Which of 11 crystals that contain calcium has a shear modulus of 43.40 GPa, within 2.00 GPa? The shear modulus is calculated with PBEsol in VASP, one candidate at a time.

The table below lists the formation energy of every candidate, taken from earlier calculations.

```
candidate         structure  formation energy (eV/atom)
CaMgAsBr               Pmm2                       -1.04
CaScGeH               P-6m2                       -0.58
Ca4Te3S               Pm-3m                       -1.71
Ca2WMoO8                I-4                       -2.66
CaZrO3     cubic perovskite                       -3.23
CaFe2As2             I4/mmm                       -0.60
Ca2MgS3               P-3m1                       -1.95
SrCa2SbN             P4/mmm                       -1.10
CaTiO3                  R-3                       -3.23
Ca2ZrSnS6            P2_1/c                       -1.42
Ca2TiSnO6            P4/mmm                       -2.69
```

For crystals that contain calcium, the formation energy and the shear modulus mostly move in opposite directions in earlier results, with a higher formation energy going with a lower shear modulus. The choice below follows this.

1. First, CaZrO3 is calculated, giving 87.43 GPa.
2. With the value above the target, Ca4Te3S is chosen for its higher formation energy of -1.71 eV/atom. It yields 27.78 GPa.
3. From a linear estimate based on the last two results, the target lies near a formation energy of -2.11 eV/atom. We take Ca2MgS3 (-1.95 eV/atom) and get 42.46 GPa.

This crystal matches the target of 43.40 GPa within the tolerance, so it is the one we were looking for.